## Search for the pressure at which MgAuSn (half-Heusler) reaches a given volume per atom

At which pressure does the volume per atom of MgAuSn (half-Heusler) reach 21.282 Å³, within 0.070 Å³? Calculations with PBEsol in GPAW 26.7.0 answer this. Calculations can be run at 0, 1.5, 3, 4.5 and 6 GPa and at no other settings.

Starting at 0 GPa, the result is 22.015 Å³. The value is too high, and pressure lowers the volume per atom. The next setting is therefore 1.5 GPa, with a result of 21.621 Å³.

A straight line through the last two runs reaches the target at about 2.8 GPa. The nearest available setting, 3 GPa, gives 21.263 Å³. That is close enough to 21.282 Å³, and no further runs are made.